We look among 9 single layers for one with an electron affinity of 5.2 eV, within 0.1 eV. The electron affinity is calculated for one candidate at a time, with PBE in GPAW. Structural relaxation was done separately, with PBEsol.

The table lists the band gap of each candidate, taken from earlier calculations.

| candidate | band gap (eV) |
|---|---|
| Hf2TiSe6 | 0.00 |
| ZrHfP2ICl | 1.11 |
| InTe | 1.67 |
| ZrS3 | 1.08 |
| CrCl3 | 1.90 |
| GaIn2Te3 | 1.63 |
| SnPbO2 | 2.52 |
| CaMgCl4 | 5.60 |
| Hf6Te5SeS6 | 0.27 |

Earlier results for single layers show that a larger band gap mostly goes with a smaller electron affinity. This guides the choice.

We start with CaMgCl4. It gives 2.6 eV. Since this is too low, a crystal with a smaller band gap is taken next: GaIn2Te3, with a band gap of 1.63 eV, which gives 3.7 eV. Since the value is too low, we try Hf2TiSe6. Its band gap of 0.00 eV is smaller. The result is 5.2 eV. Hf2TiSe6 gives 5.2 eV and so meets the target of 5.2 eV after three runs.